### Finding the strain along [010] under uniaxial stress that gives PtRh2Mo (Pmm2) a target volume per atom

This section finds the strain along [010] under uniaxial stress that gives PtRh2Mo (Pmm2) a volume per atom of 14.42 Å³. The tolerance is 0.01 Å³. vdW-DF-C09 calculations in SIESTA are used. Runs are possible only at 0, +0.75, +1.5 and +2.25 %.

We start at 0 %. The result is 14.34 Å³.

The current result is too low. It is known that stretching a crystal usually gives it more volume. This points to +0.75 %, which gives 14.38 Å³.

From a straight line through the last two points, the target lies at about +1.50 %. The run at +1.5 % gives 14.43 Å³.

That is close enough to 14.42 Å³. No further runs are needed.

The table below lists all runs in the order they were made.

```
strain (%)  volume per atom (Å³)
0                          14.34
0.75                       14.38
1.5                        14.43
```